Selection among crystals of space group R3m by band gap

Among 12 crystals of space group R3m, we seek one with a band gap of 0.823 eV within 0.100 eV. The band gap is calculated for one candidate at a time with AM05 in Quantum ESPRESSO. The crystal structures were relaxed beforehand with PBEsol. The following table gives the known mean atomic mass for all candidates.

| candidate | mean atomic mass (u) |
|---|---|
| Si9Ge | 32.54 |
| ScAl2GaN4 | 28.08 |
| Ti2GeSnO8 | 34.59 |
| MgSiAsP | 39.57 |
| Cd2Pb3SeS4 | 105.36 |
| MgZn3Se2S2 | 55.31 |
| K2TaNbO6 | 44.80 |
| ZnCoSi2As2 | 55.05 |
| CoCuPt2 | 128.16 |
| MgCd3Se2S2 | 72.95 |
| MgHg3Se2S2 | 106.02 |
| Al6GaN7 | 23.55 |

Among crystals of space group R3m, previous calculations indicate that a higher mean atomic mass generally accompanies a smaller band gap, and the selection is made accordingly. The first candidate is Al6GaN7, with a calculated band gap of 2.745 eV. With the result too high, MgCd3Se2S2 is selected for its higher mean atomic mass (72.95 u). Its calculated value is 0.873 eV. This crystal is therefore the one sought, and the search ends after two runs.